This section shows how to search a set of 16 crystals that contain germanium for a mean nearest-neighbour distance of 1.903 Å, within 0.040 Å. The mean nearest-neighbour distance of each candidate is calculated in turn with WC in SIESTA.

The table below gives the mean atomic mass of each candidate, which is known in advance.

```
candidate          mean atomic mass (u)
Ge2Sb2Te5 (Cm)                   114.09
NiPtGe2 (Pmn2_1)                  99.76
LiAlGeO4 (I-4)                    24.36
GeSnO4 (Cmmm)                     42.56
ZnGeS2 (R-3m)                     50.53
GeSn3O8 (Immm)                    46.40
ScVSiGe (Pm)                      49.15
GeSnTeSe (R3m)                    99.48
Mg8SiGe3 (Pm-3m)                  36.70
GeBiSbTe4 (I-4m2)                130.54
Ge2SiN4 (R3m)                     32.77
Si3Ge5Sn2 (I-4m2)                 68.48
ZnGeN2 (Pna2_1)                   41.51
BaLiAgGeSe4 (I-4)                 80.08
SiGe2Sn (R3m)                     73.01
KAlGe (P4/nmm)                    46.24
```

Among crystals that contain germanium, a higher mean atomic mass has mostly gone together with a larger mean nearest-neighbour distance in earlier results. This helps us decide which candidate to try next.

For the first run we choose ScVSiGe, and obtain 2.524 Å. The result lies above the target. We therefore turn to LiAlGeO4, which has a lower mean atomic mass of 24.36 u, and obtain 1.816 Å. A linear estimate from the last two results suggests a mean atomic mass of roughly 27.41 u. Among those left, Ge2SiN4 is the nearest, at 32.77 u. Its result is 1.882 Å. With this result we have found the crystal we were looking for, and no further candidates need to be examined.